At which pressure does the volume per atom of La2AlAs3 (P-6m2) reach 24.84 Å³, within 0.04 Å³? This is answered with PBEsol calculations in VASP. The accessible settings are limited to 0, 0.5, 1, 1.5 and 2 GPa, and no intermediate values can be run.

A first run at 0 GPa yields 25.40 Å³.
Because pressure lowers the volume per atom, a value that is too high indicates which side to search next. The choice is 1 GPa, giving 25.03 Å³.
A straight line through the last two runs reaches the target at about 1.51 GPa. The nearest available setting is 1.5 GPa, which gives 24.86 Å³.
This is within the tolerance of the target, and the search ends.

The table below gives every run from this study in the order it was carried out.

```
pressure (GPa)  volume per atom (Å³)
0                              25.40
1                              25.03
1.5                            24.86
```